I am looking for a crystal among 9 crystals of three elements whose volume per atom is 26.1 Å³, give or take 0.5 Å³. Each candidate is calculated separately with LDA in VASP.

For each candidate I already have the mean atomic mass:

```
candidate,structure,mean atomic mass (u)
AlBP2,R3m,25
GeFe2O4,spinel,35
Si5GeC6,P3m1,24
Sc3GaO6,R-3,30
NaZnAs,P4/nmm,54
Mn3Fe3Pb2,P-6m2,93
Al3GaS6,R3,34
InHgS,P4/mmm,116
SnSeS,C2/m,77
```

I picked the candidate using earlier results for crystals of three elements, where the volume per atom is mostly larger when the mean atomic mass is higher.

1. I began with Sc3GaO6. Its volume per atom comes out as 10.8 Å³.
2. The value lies below the target, which points to a higher mean atomic mass. The next candidate is InHgS, with 116 u, and it yields 26.1 Å³.

This is the crystal I was looking for, so the search ends here.